The task is to find, among 13 crystals of space group P-6m2, one whose Fermi velocity is 2.36 ×10⁵ m/s within 0.30 ×10⁵ m/s. Calculations use LDA in GPAW, one crystal at a time. Structures were relaxed beforehand with PBE.

The table gives the known mean atomic mass for every candidate.

```
candidate  mean atomic mass (u)
TaWN2                     98.20
SrAlGe                    62.41
HfTaC2                    95.87
TaPbSe2                  136.52
AgAu2Sn                  155.13
AgAu2Sb                  155.89
AlCo2Cu                   52.10
TaNbP2                    83.95
AlIn3                     92.86
Mn2TeSe                   79.11
TiBeB                     22.56
Cu2TeSe                   83.42
GaAgAu2                  142.88
```

Earlier results show a pattern for crystals of space group P-6m2. Those with a higher mean atomic mass mostly also have a higher Fermi velocity, which guides the next pick.

The search starts with AgAu2Sb, which gives 10.87 ×10⁵ m/s.

Too high. Next comes AlCo2Cu, with a lower mean atomic mass of 52.10 u, giving 2.03 ×10⁵ m/s.

A straight line through the last two results puts the target at a mean atomic mass of about 55.97 u. Of those left, SrAlGe comes nearest (62.41 u) and gives 5.92 ×10⁵ m/s.

Outcome: no match. The results and the search rule set a window for mean atomic mass from 52.10 u to 62.41 u. No untried candidate lies in the window. The closest result was 2.03 ×10⁵ m/s, for AlCo2Cu.